Tuning the minimum direct gap of KAlSiO4 (P6_3) by biaxial strain in the (0001) plane

Task: find the biaxial strain in the (0001) plane at which the minimum direct gap of KAlSiO4 (P6_3) reaches 8.67 eV, within 0.02 eV. Calculations with GLLB-SC in GPAW answer this. All crystals were relaxed with PBEsol first. The available settings are -2, -1, 0, +1 and +2 %, and nothing in between can be run.

The first run, at 0 %, gives 8.72 eV. Above target. A second run at -1 % is needed to see the direction, and it gives 8.80 eV. A straight line through the last two runs reaches the target near +0.6 %. The nearest available setting is +1 %, which gives 8.63 eV. With 0 % and +1 % adjacent and the target of 8.67 eV between their results, the search can go no further. Each misses the tolerance. The closer one is +1 %, giving 8.63 eV. A line through both results meets the target at about +0.6 %.

The table gives every run, in order of execution.

| strain (%) | minimum direct gap (eV) |
|---|---|
| 0 | 8.72 |
| -1 | 8.80 |
| 1 | 8.63 |